**A worked example: thickness of a film with (0001) faces and the mean nearest-neighbour distance of Ni (hcp)**

For Ni (hcp), we look for the thickness of a film with (0001) faces that gives a mean nearest-neighbour distance of 2.383 Å (within 0.001 Å). Calculations with LDA in VASP will tell us. We can only run the calculation at a fixed set of settings. These are 4, 8, 11.9 and 15.9 Å.

We start at 11.9 Å. The result is 2.411 Å. That is too high. One run does not tell us which way to go. So we make a second run, at 8 Å. It gives 2.409 Å.

Right direction, too small a step. We continue to 4 Å. There the value is 2.383 Å. The result lies within the tolerance. The search is over after three runs.